The question was which of 13 single layers had an electron affinity of 2.9 eV, within 0.1 eV. We calculated the electron affinity one candidate at a time, with AM05 in SIESTA 5.4.2. Earlier calculations gave the band gap of each candidate. The table lists them.

| candidate | band gap (eV) |
|---|---|
| TiCdBr6 | 1.5 |
| TiCdBr5Cl | 1.5 |
| ZnCd3Cl8 | 4.3 |
| GaIn5Te2Se4 | 1.4 |
| GaIn5Te6 | 1.5 |
| ZnCd3Br8 | 3.6 |
| TiCdCl6 | 2.0 |
| AlClO | 6.0 |
| ZnCd3I8 | 2.5 |
| ZnCl2 | 5.0 |
| TiRuCl6 | 0.8 |
| ZnCd3F8 | 4.0 |
| NiRuCl6 | 0.4 |

The choice followed earlier results for single layers. In these, the electron affinity was mostly smaller where the band gap was larger. A first calculation on NiRuCl6 gave an electron affinity of 5.7 eV. Above the target. A crystal with a larger band gap was needed. We took ZnCd3F8 (4.0 eV), which gave 4.6 eV. Too high. The next candidate needed a larger band gap. AlClO had 6.0 eV and gave 1.5 eV. The linear estimate gave a band gap of about 5.1 eV. ZnCl2, at 5.0 eV, was the nearest candidate left. Its result was 2.9 eV. This was the one. It met the target of 2.9 eV, and the search ended after four runs.